We look among 10 sheets that contain tellurium for one with an interlayer binding energy of 0.4065 J/m², within 0.0100 J/m². The candidates are calculated one after the other with MACE-MPA-0+D3(BJ), using MACE. Previous calculations provide the layer spacing of each candidate, and the table below gathers them together.

| candidate | form | layer spacing (Å) |
|---|---|---|
| Sb2Te3 | parallel, Te over Sb | 10.28 |
| Sb2Te2Se | parallel, Te over Se | 10.83 |
| WTeS | turned 180°, S over a hollow | 6.43 |
| HgPbTe2 | parallel, Te over a hollow | 7.99 |
| WTeSe | turned 180°, Se over a hollow | 6.57 |
| Bi2Te3 | parallel, Te over Te | 11.33 |
| InSbTe2Se | parallel, Te over Te | 10.63 |
| GaInTeSe | parallel, Se over Te | 9.04 |
| MoTeS | turned 180°, S over a hollow | 6.49 |
| Bi2Te2Se | parallel, Te over Bi | 10.30 |

The choice is guided by earlier results for sheets that contain tellurium, in which those with a larger layer spacing mostly have a lower interlayer binding energy.

For the first candidate, WTeS, the interlayer binding energy comes out at 0.7400 J/m². Since the value exceeds the target, the next candidate should have a larger layer spacing. This is Bi2Te2Se, at 10.30 Å, which yields 0.4134 J/m². This crystal is therefore the one we were looking for, and no further candidates need checking.